Among 8 crystals of space group P4mm that contain oxygen, one with a minimum direct gap of 2.9 eV within 0.1 eV is sought. The calculations use r2SCAN+rVV10 in VASP, one candidate at a time. All structures come from an earlier relaxation with PBEsol. Each candidate comes with a known mean atomic mass, listed here.

| candidate | mean atomic mass (u) |
|---|---|
| Ba3ZrTi2O9 | 49.53 |
| Ta3SbO10 | 58.90 |
| PbZrO3 | 69.28 |
| Mg2ZnCdO4 | 36.30 |
| HfTiPb2O6 | 73.68 |
| Ba2ZrTiO6 | 50.97 |
| Ti2SnPb3O9 | 65.34 |
| Hf2SnPb3O9 | 82.75 |

Among crystals of space group P4mm that contain oxygen, a higher mean atomic mass has mostly gone with a larger minimum direct gap in earlier results, and the choice here follows this. A first calculation on Ti2SnPb3O9 yields 2.5 eV. The value lies below the target. A candidate with a higher mean atomic mass is needed. HfTiPb2O6, at 73.68 u, gives 3.3 eV. Next, PbZrO3 is chosen, since its mean atomic mass of 69.28 u lies nearest to the 69.51 u given by a straight line through the last two results. It gives 3.0 eV. The search is complete after three runs, since this crystal meets the target.